Using PBEsol in VASP 6.6.1, we determined the strain along [001] under uniaxial stress required for the transverse strain of MnCoNi6 (P4/mmm) to equal -0.692 % within 0.070 %. Runs are available at -2, -1, +1 and +2 % and at no other settings.

The first calculation, at -2 %, gave 0.781 %.

It is known that a crystal that is stretched in one direction usually shrinks across it. With the current value too high, the search moved to +1 %, where the result was -0.362 %.

A straight line through the last two points reaches the target at about +1.9 %. The nearest available setting is +2 %, which gave -0.703 %.

With this value inside the tolerance, the search was concluded.